**Which biaxial strain in the (001) plane gives Fe3CoNi4Pd4 (Pmm2) the density we want?**

At which biaxial strain in the (001) plane does the density of Fe3CoNi4Pd4 (Pmm2) reach 9.77 g/cm³, within 0.01 g/cm³? I answer this with EAM calculations in LAMMPS. For this exercise, runs are possible at -1.6, -0.8, 0, +0.8 and +1.6 % only.

Starting at 0 %, I obtain 9.72 g/cm³. The value so far is too low. Since stretching a crystal usually lowers its density, I know which side to search on, and I try −1.6 % next. It gives 9.82 g/cm³. Drawing a straight line through the last two results, I expect the target near −0.80 %. I run the closest available setting, −0.8 %, and get 9.77 g/cm³. That is close enough to 9.77 g/cm³, and the search ends.